Strain along [001] under uniaxial stress and the volume per atom of FeWO4 (P2/c)

At which strain along [001] under uniaxial stress does the volume per atom of FeWO4 (P2/c) reach 11.80 Å³, within 0.01 Å³? Calculations with PET-OMat-S in UPET answer this question. Only the following settings are available for the runs: -1.6, -0.8, 0, +0.8 and +1.6 %.

A first run at 0 % results in 11.83 Å³. So far the value is too high. Since stretching a crystal usually gives it more volume, the next setting lies on the side that corrects this, and -1.6 % gives 11.78 Å³. According to a straight line through the last two runs, about -0.96 % should meet the target. The run at -0.8 %, the closest setting, gives 11.80 Å³. With this, the search is complete after three runs.

The table below gives every run in the order of execution.

| strain (%) | volume per atom (Å³) |
|---|---|
| 0 | 11.83 |
| -1.6 | 11.78 |
| -0.8 | 11.80 |